Calculations with PBEsol in VASP are used to answer one question: at which biaxial strain in the (0001) plane does GaIn5P6 (P3m1) reach an in-plane stress of -1.4 GPa, within 0.3 GPa? Only a fixed set of settings can be run: -2, -1, +1 and +2 %.

We start at +1 %. The result is 1.4 GPa.

Here the result is too high. Since more stretching needs more tensile stress, we can tell where to look rather than guess. The next run uses -1 %, and it yields -1.5 GPa. This is within the tolerance of the target, so the search ends after two runs.